Calculations with PBE in Quantum ESPRESSO were used to find at which biaxial strain in the (0001) plane the minimum direct gap of AlN (wurtzite) came to 4.212 eV, within 0.010 eV. At no setting other than -1.5, -1, -0.5 and 0 % was a run possible.

Starting at 0 %, the calculation returned 4.006 eV.

The value from the first run was too low, and that run had already used a setting at the limit of the range. This left settings on one side only. The run with -0.5 % gave 4.106 eV.

From the last two runs, a linear estimate placed the target at roughly -1.03 %. The nearest setting available was -1 %, which gave 4.205 eV.

This met the tolerance, and the search stopped after three runs.